For LaBi3O8 (Cm), the biaxial strain in the (100) plane is sought at which the minimum direct gap comes to 1.133 eV, with a tolerance of 0.008 eV. The runs are PBEsol calculations performed in VASP 6.6.1. Runs can be performed at 0, +1.5, +3 and +4.5 % and at no other settings.

The initial run is made at 0 % and yields 1.244 eV. The search began at an extreme of the available settings. The value obtained there was too high, which leaves only settings on one side. Of these, +1.5 % is taken next and gives 1.192 eV.

A straight line through the last two runs reaches the target at about +3.2 %. The nearest available setting, +3 %, gives 1.135 eV. With this result inside the tolerance, the search ends.